# Screening films with (010) faces by ionisation energy

Our target is an ionisation energy of 5.04 eV, within 0.10 eV, among 13 films with (010) faces. The ionisation energy is calculated one crystal at a time with HSE06@PBE in GPAW. The crystal structures had been relaxed beforehand, using PBEsol.

From earlier calculations we already know the band gap of each candidate:

| candidate | crystal structure | film | band gap (eV) |
|---|---|---|---|
| LiC(010) | Immm | 12.1 Å | 3.993 |
| Ge2SnC3(010) | Imm2 | 20.0 Å, H-capped | 2.381 |
| Na2Zn2S3(010) | P2_1/c | 3.5 Å | 3.647 |
| B4PN3(010) | Cm | 5.4 Å | 3.830 |
| Ge4SnTe5(010) | Cm | 8.4 Å | 0.833 |
| Li5BrCl4(010) | Immm | 7.7 Å | 5.890 |
| YTlBr4(010) | Cmmm | 10.5 Å | 4.353 |
| Si5Ge(010) | Imm2 | 17.4 Å, H-capped | 1.409 |
| HfO2(010) | P2_1/c | 5.2 Å | 3.432 |
| HfSnO4(010) | – | 7 Å, O at the surface | 3.918 |
| TaAlO4(010) | C2/c | 15.0 Å | 5.045 |
| CaMgC2N4(010) | C2/m | 8.6 Å | 4.093 |
| NbNO(010) | P2_1/c | 7.5 Å | 1.936 |

Earlier results give a guide for films with (010) faces: when the band gap is larger, the ionisation energy is mostly higher as well.

We begin with HfSnO4(010), which gives 8.96 eV.

Since the result is above the target, we pick Ge4SnTe5(010), with a smaller band gap of 0.833 eV. Result: 4.64 eV.

The last two results, joined by a straight line, suggest a band gap of about 1.119 eV. Nearest among the rest is Si5Ge(010) with 1.409 eV, and it comes out at 4.88 eV.

Going by a straight line through the last two points, a band gap of about 1.793 eV should hit the target. The nearest candidate left is NbNO(010) (1.936 eV), giving 3.84 eV.

NbNO(010) does not follow the rule of thumb, as its result lies further from the target. So the band gap alone does not settle it, and we continue. Since the result is below the target, we pick HfO2(010), with a larger band gap of 3.432 eV. Result: 5.09 eV.

So HfO2(010) is our crystal, at 5.09 eV, found after five runs.